### Finding the strain along [0001] under uniaxial stress at which Nb3Co7Mo3 (R3m) reaches a target uniaxial stress

To find the strain along [0001] under uniaxial stress that gives Nb3Co7Mo3 (R3m) a uniaxial stress of -4.1 GPa (within 0.9 GPa), I ran a series of LDA calculations in VASP 6.6.1. Only the following settings can be run: -2, -1, +1 and +2 %.

A first run at +2 % comes out at 8.1 GPa. The value so far is too high. Since more stretching needs more tensile stress, the next setting to try is -1 %, which gives -4.5 GPa. That falls within the tolerance around the target, which ends the search.